In this part I wanted to find out at which share of Ca replaced by Mg the volume per atom of Ca3P2O8 (R-3m) reaches 11.3 Å³, within 0.1 Å³. To answer this I ran calculations with PBE in SIESTA 5.4.2. The settings available to me were 0, 33.3, 66.7 and 100 %, and no others.

I started at 100 % and got 10.1 Å³. I began with the extreme setting, but the value it gave was too low. All remaining settings lay on one side of it. With 66.7 % I obtained 10.8 Å³.

A straight line through the last two runs reaches the target at about 43 %. The nearest setting I could use was 33.3 %, and it gave 11.3 Å³. Since this lies within the tolerance, I took it as the final result and stopped.